Among 11 films with (11-20) faces that contain bismuth, the task is to find one with a work function of 4.0 eV, within 0.1 eV. Candidates were run with PBE in the unnamed plane-wave code, one by one.

Previous calculations already provide the mean nearest-neighbour distance for all candidates. They are collected in the table.

```
candidate          crystal structure                     film  mean nearest-neighbour distance (Å)
Bi(11-20)                       R-3m                    9.2 Å                                 3.07
Bi2As(11-20)                       –  14 Å, As at the surface                                 2.74
Y2Ni2BiSb(11-20)                 R3m                    6.8 Å                                 2.68
Na6BiSb(11-20)                 P-6m2                    8.1 Å                                 3.10
CuBi(11-20)                NiAs type                    8.8 Å                                 2.66
LuScPt2Bi2(11-20)                R3m                    9.3 Å                                 2.76
SnBi2(11-20)                       –  14 Å, Sn at the surface                                 3.05
RuBiO3(11-20)                    R3c                   11.6 Å                                 2.07
ZnSiBi2(11-20)                   R3m                    6.8 Å                                 2.66
Ga2BiSb(11-20)                   R3m                    6.7 Å                                 2.72
InBi(11-20)                NiAs type                    6.5 Å                                 3.00
```

The choice is guided by earlier results for films with (11-20) faces that contain bismuth. In these, crystals with a larger mean nearest-neighbour distance mostly have a smaller work function.

First in line is ZnSiBi2(11-20). Its work function is 4.4 eV. That is too high, so a crystal with a larger mean nearest-neighbour distance comes next: InBi(11-20), with a mean nearest-neighbour distance of 3.00 Å. It gives 4.4 eV. Too high, so we looked for a larger mean nearest-neighbour distance. The choice is Na6BiSb(11-20), whose mean nearest-neighbour distance is 3.10 Å, and the result is 3.5 eV. A straight line through the last two results puts the target at a mean nearest-neighbour distance of about 3.04 Å. Of the crystals left, SnBi2(11-20) comes nearest (3.05 Å), and it gives 4.1 eV. The search is finished: this is the crystal that was sought, found after four runs.